In this section I try to find which of 12 crystals that contain sulfur has a degree of spin polarisation near the Fermi level of 44.8 % to within 3.0 %, calculating the degree of spin polarisation near the Fermi level of one candidate after another with WC in FLEUR MaX-R8.1. Before these calculations, the structures of the crystals had been relaxed with a different method, PBEsol.

Since the mean atomic mass is already available for every candidate, it is given in the following table.

| candidate | structure | mean atomic mass (u) |
|---|---|---|
| VCuSeS | Pmm2 | 56.4 |
| GdS | rock salt | 94.7 |
| Cr2SeS | P3m1 | 53.8 |
| MnFeSO | R3m | 39.7 |
| Pr2SO2 | P-3m1 | 69.2 |
| CdFeSO | R3m | 54.1 |
| FeCoS2 | R-3m | 44.7 |
| Eu2TeS | P4/mmm | 115.9 |
| SmS | rock salt | 91.2 |
| MnCoS2 | R-3m | 44.5 |
| MnCr3S4 | P2/m | 42.4 |
| Mn2Co3S2 | R-3m | 50.1 |

For crystals that contain sulfur, earlier results indicate that a higher mean atomic mass usually goes together with a higher degree of spin polarisation near the Fermi level. This helped in deciding which candidate to try.

I started with VCuSeS, and its degree of spin polarisation near the Fermi level comes out as 99.6 %. The value is above the target, so the search moves to a candidate with a lower mean atomic mass. This is MnFeSO, whose mean atomic mass is 39.7 u, and it gives 35.7 %. A straight line through the last two results puts the target at a mean atomic mass of about 42.1 u. Of the remaining candidates, MnCr3S4 comes closest with 42.4 u, and it gives 11.8 %. The value for MnCr3S4 moved away from the target instead of toward it, so the mean atomic mass is not the whole story, and further candidates were tried. Because the last result is too low, CdFeSO was taken next, as its mean atomic mass of 54.1 u is higher, and the calculation gives 53.0 %. According to a straight line through the last two results, a mean atomic mass of about 51.8 u should meet the target. The closest of the remaining crystals is Mn2Co3S2, with 50.1 u, which gives 61.4 %. Contrary to the rule of thumb, the result for Mn2Co3S2 went away from the target, showing that the mean atomic mass is not all that counts, and so the search carries on. Because the last result is too high, MnCoS2 was taken next, as its mean atomic mass of 44.5 u is lower, and the calculation gives 45.5 %. This value is sufficiently close to the target, so this crystal is the one the search was aiming for.